The aim is to find, among 11 crystals of three elements, one with a minimum direct gap of 2.3 eV, within 0.2 eV. We calculate the minimum direct gap for one candidate at a time with PBE+D3 in CP2K 2026.2. From earlier calculations, the candidates have the following values of volume per atom:

```
candidate  structure  volume per atom (Å³)
BPO4          P3_121                  9.75
NaAgBr2         R-3m                 25.39
Ba2In2O5        Ima2                 17.75
AgBiO2      P6_3/mmc                 19.05
SiPbC2        P6_3mc                 14.41
Al6AsP5         P3m1                 20.99
K5NaSe3        P-62m                 35.79
MgCd2Te3       I-4m2                 34.86
AlNO4            I-4                 11.02
HgPbTe2          R3m                 38.52
GaAlAs2         P3m1                 23.33
```

In earlier results for crystals of three elements, the ones with a larger volume per atom have mostly had a smaller minimum direct gap. We use this to pick the next candidate.

The first candidate is HgPbTe2, with a minimum direct gap of 0.8 eV. Too low. We move to a smaller volume per atom and try MgCd2Te3 (34.86 Å³), which gives 1.2 eV. Going by a linear estimate through the last two results, the target needs a volume per atom of about 24.79 Å³. Next is NaAgBr2, closest at 25.39 Å³, which gives 2.2 eV. So this is the crystal we were looking for.